We want to find the biaxial strain in the (0001) plane at which HfMoN2 (P-6m2) has a Fermi velocity of 2.711 ×10⁵ m/s, to within 0.030 ×10⁵ m/s. The calculations are done with PBEsol in FLEUR. In this protocol, the allowed settings are fixed to -2, -1, 0, +1 and +2 %. Intermediate settings cannot be run.

Run 1 is made at 0 %. Result: 2.867 ×10⁵ m/s. Too high. To learn the direction, we make a second run at -2 %, which yields 2.558 ×10⁵ m/s. A straight line through the two latest points gives about -1.0 %. We run the nearest available setting, -1 %, and get 2.704 ×10⁵ m/s. The target is reached within the tolerance after three runs, and the search is complete.